## Matching a required volume per atom within a set of crystals that contain oxygen

The task is to pick out, from 12 crystals that contain oxygen, a crystal whose volume per atom is 9.096 Å³ within 0.200 Å³. Candidates are run one after another with PET-OMAD-S+D3(BJ) in UPET 0.3.1. Candidates with their known mean atomic mass:

\begin{tabular}{lr}
\hline
candidate & mean atomic mass (u) \\
\hline
BaSrZnWO6 (F-43m) & 57.02 \\
BaSrZr2O6 (Fm-3m) & 50.34 \\
LuVO4 (I4\_1/amd) & 48.32 \\
ZrO2 (P4\_2/nmc) & 41.07 \\
BaSrTi2O6 (Fm-3m) & 41.67 \\
YScAl2O6 (P2\_1/c) & 28.38 \\
NiO2 (P-3m1) & 30.23 \\
TaSbO5 (I4mm) & 54.67 \\
SiO2 (rutile) & 20.03 \\
ZrSnPb2O6 (I4mm) & 72.03 \\
PNO (Cc) & 20.33 \\
Li2CO3 (P6\_3/mmc) & 12.31 \\
\hline
\end{tabular}

Guide for the search: among crystals that contain oxygen, the mean atomic mass and the volume per atom have mostly risen together in earlier results, a higher mean atomic mass going with a larger volume per atom.

1. Run 1: PNO, with a volume per atom of 12.271 Å³.
2. Too high, so next a crystal with a lower mean atomic mass: Li2CO3 (mean atomic mass 12.31 u), which gives 9.171 Å³.

This is the crystal sought (target 9.096 Å³). Search stopped after two runs.